At which biaxial strain in the (100) plane does the strain normal to the plane of NaLi3H4 (Pmmm) reach 0.38 %, to within 0.03 %? Calculations with PBEsol in GPAW can answer that. The calculations can only be run at a fixed set of settings: -1.5, -0.75, +0.75 and +1.5 %.

Starting at +0.75 %, the calculation gives -0.16 %.

It is well established that a crystal that is stretched in a plane usually gets thinner across it. Given that the current value is too low, -1.5 % is the natural next choice, and it yields 0.37 %.

That is within the tolerance, so the search ends after two runs.